With SevenNet-l3i5+D3(BJ) in SevenNet, the volume per atom of 9 crystals of four elements is calculated in turn to find one within 0.70 Å³ of 11.53 Å³.

The table lists the known mean atomic mass of every candidate.

| candidate | structure | mean atomic mass (u) |
|---|---|---|
| BaLa2HfO6 | P2_1/c | 69.0 |
| YTaBr4Cl4 | P2 | 73.1 |
| Cs2ZnCdO3 | Pc | 70.2 |
| YGa2InO6 | R3 | 43.9 |
| Na6AgAuO2 | Fm-3m | 47.5 |
| Mg2TiGeO6 | R3 | 26.5 |
| Li2MgNb2O7 | I4/mmm | 28.0 |
| In4SbAs2P | Amm2 | 95.2 |
| W3MoSe4S4 | Cm | 91.0 |

Earlier results for crystals of four elements show that those with a higher mean atomic mass mostly have a larger volume per atom. This guides the choice. Calculated first, YTaBr4Cl4 gives 30.84 Å³. This is more than the target, which points toward a lower mean atomic mass. Mg2TiGeO6, with 26.5 u, gives 10.10 Å³. The last two results, joined by a straight line, suggest a mean atomic mass of about 29.7 u. Among the rest, Li2MgNb2O7 (28.0 u) is nearest. It gives 11.65 Å³. This is the crystal that was looked for, and the search ends.